There are 9 crystals of space group P-4m2 that contain tellurium to choose from. We look for one with a lattice parameter a of 4.249 Å, within 0.010 Å, calculating one candidate at a time with PET-MAD-S 1.6+D3(BJ) in UPET 0.3.1. The following table gives the known mean atomic mass of each candidate.

| candidate | mean atomic mass (u) |
|---|---|
| Zn2TeSe | 84.3 |
| In3CuP2Te2 | 90.6 |
| Cd2TeSe | 107.8 |
| ZnPbTe2 | 131.9 |
| LiIn3P2Te2 | 83.6 |
| MgZnTe2 | 86.2 |
| In3AuP2Te2 | 107.3 |
| MgCdTe2 | 98.0 |
| ZnCdTe2 | 108.2 |

Earlier work on crystals of space group P-4m2 that contain tellurium shows a common tendency. Those with the higher mean atomic mass mostly also have the larger lattice parameter a. The next candidate is chosen with this in mind.

1. The search starts with ZnCdTe2. The result is 4.419 Å.
2. The value lies above the target. A lower mean atomic mass is called for, and In3CuP2Te2, at 90.6 u, gives 4.252 Å.

This lies within the tolerance. This crystal is the one that was sought.